### Searching sheets that contain tellurium for a given ionisation energy

Question: which of 10 sheets that contain tellurium has an ionisation energy of 5.134 eV, within 0.030 eV? The ionisation energy is calculated with r2SCAN+rVV10 in VASP 6.6.1, one candidate at a time. The geometries come from a prior relaxation with r2SCAN+D3(BJ).

Table: band gap for each candidate, from earlier calculations.

```
candidate                      form  band gap (eV)
BiSb3Te2Se4            single layer           1.12
Bi2Te2S      turned 180°, Te over S           0.92
HfTeSe                 single layer           0.22
TiGeTe6                    2 layers           0.50
Sb4Te5Se               single layer           0.74
BiSb5Te9                   2 layers           0.63
ThTe2I2                    2 layers           1.37
BiSbTeSe2                  2 layers           0.91
In2TeSe                single layer           1.80
Sb6Te7Se2                  2 layers           0.60
```

Since earlier results for sheets that contain tellurium mostly pair a larger band gap with a higher ionisation energy, the search is guided by the band gap. First candidate: Sb6Te7Se2, with 5.005 eV. The value falls short of the target, so the choice moves to a larger band gap. Sb4Te5Se (0.74 eV) gives 5.035 eV. A linear estimate puts the target at a band gap of about 1.20 eV. BiSb3Te2Se4, at 1.12 eV, is the nearest remaining candidate and gives 5.773 eV. Linear estimate from the last two results: band gap about 0.79 eV. The nearest remaining candidate, BiSbTeSe2 at 0.91 eV, gives 5.614 eV. After four runs, the search ends without a match. The results so far and the rule that guided the search put the wanted band gap between 0.74 eV and 0.91 eV, but no untried candidate falls in that range. The closest result was that of Sb4Te5Se, at 5.035 eV.